Our target is a linear thermal expansion coefficient at 300 K of 3.5 ×10⁻⁶/K for GaP (zinc blende), with a tolerance of 0.1 ×10⁻⁶/K. The setting we vary is the pressure, and each run uses PBEsol in VASP 6.6.1. Runs are limited to 0, 2, 4 and 8 GPa, and no other setting can be chosen.

At 2 GPa, the first calculation gives 4.1 ×10⁻⁶/K.

The value is too high. With only one run we cannot tell the direction, so we try 0 GPa next and get 4.9 ×10⁻⁶/K.

The linear estimate from the last two runs is about 3.5 GPa, so the next run is at 4 GPa, the nearest available setting. It gives 3.4 ×10⁻⁶/K.

This meets the target within the tolerance, and the search is complete after three runs.